Search over pressure for a target Fermi velocity in Al2CuIr (P4/mmm)

This search looks for the pressure that brings the Fermi velocity of Al2CuIr (P4/mmm) to 7.061 ×10⁵ m/s within 0.005 ×10⁵ m/s. All runs use PBE in Quantum ESPRESSO 7.5. The available settings were limited to 0, 2, 4 and 8 GPa.

With the setting at 8 GPa, the first result is 7.160 ×10⁵ m/s. A value above the target came from the very first run, which used an extreme setting. Only the settings on the opposite side are left, and 4 GPa is tried next, giving 7.114 ×10⁵ m/s. The last two runs, joined by a straight line, point to about −0.6 GPa. The run is made at 0 GPa, the nearest available setting, with a result of 7.059 ×10⁵ m/s. That result lies close enough to 7.061 ×10⁵ m/s, so no further run is needed.